To locate the share of Si replaced by Ge at which Si (diamond) attains a density of 5.01 g/cm³ within 0.10 g/cm³, we performed PBE calculations in Quantum ESPRESSO at several settings. Runs are available at 0, 25, 62.5, 87.5 and 100 % and at no other setting.

At 0 %, the starting point of the search, the result is 2.28 g/cm³. With the first run placed at the outermost setting and its result below the target, every remaining candidate lies on one side. The next step is 62.5 %, and it gives 4.16 g/cm³.

A linear estimate based on the two latest runs puts the target near 91 %. Running at 87.5 %, the nearest available setting, we obtain 4.77 g/cm³. From a straight line through the last two points, the target should lie at about 97 %. The closest setting that can be used is 100 %, which yields 5.05 g/cm³. That is close enough to the target, so the search stops at this point, having taken four runs.